We are looking among 9 crystals that contain sulfur for one with a volume per atom of 17.60 Å³, give or take 0.50 Å³. Candidates are calculated one by one with r2SCAN+D3(BJ) in VASP. Each candidate's mean atomic mass is known beforehand and is listed here.

\begin{tabular}{lrr}
\hline
candidate & structure & mean atomic mass (u) \\
\hline
In2SeS & Pnma & 85.2 \\
Bi2Te2S & R-3m & 141.0 \\
Hf2Se3S & Pm & 104.3 \\
TaMoS4 & P-6m2 & 67.5 \\
Bi2TeS2 & I4\_1md & 121.9 \\
W2TeS3 & Pmc2\_1 & 98.6 \\
ZrMoS4 & Cm & 52.6 \\
NbReMo2S8 & Pmm2 & 60.6 \\
GaInSeS & P-6m2 & 73.9 \\
\hline
\end{tabular}

Earlier work on crystals that contain sulfur gives a useful rule of thumb: higher mean atomic mass, mostly larger volume per atom. That is what steers the next pick.

First up is TaMoS4, with a volume per atom of 18.67 Å³. Too high. Next is NbReMo2S8, whose mean atomic mass is lower at 60.6 u, and it gives 17.90 Å³. This crystal fits the requirement, which wraps up the search after two runs.